The in-plane stress of GaP (wurtzite) should come to -1.77 GPa, within 0.30 GPa. The biaxial strain in the (0001) plane that achieves this is sought with LDA in GPAW. The available settings are -1.5, -0.75, +0.75 and +1.5 %, and nothing in between can be run.

Starting at -1.5 % yields -3.33 GPa. Because more stretching needs more tensile stress, a value that is too low calls for a move toward +0.75 %. There the result is 1.54 GPa. The last two results, joined by a straight line, point to about -0.78 %. At -0.75 %, the closest setting, the value is -1.62 GPa. Close enough to -1.77 GPa. The search stops after three runs.

The table gives every run, in order of execution.

| strain (%) | in-plane stress (GPa) |
|---|---|
| -1.5 | -3.33 |
| 0.75 | 1.54 |
| -0.75 | -1.62 |